At which thickness of a hydrogen-capped film with (111) faces does the minimum direct gap of Si (diamond) reach 2.760 eV, within 0.020 eV? To answer this, we ran HSE06@PBE calculations in GPAW 26.7.0. The structures used here come from an earlier relaxation with PBEsol. Keep in mind that results exist only at 6.3, 9.4, 12.6 and 15.7 Å.

The search begins at 9.4 Å, with a result of 2.558 eV.

This is too low. A single run can't tell us which way to move, so the next run is at 15.7 Å, giving 2.397 eV.

The direction was wrong. Going the other way, the next run at 6.3 Å gives 2.773 eV.

That result is within the tolerance, which ends the search.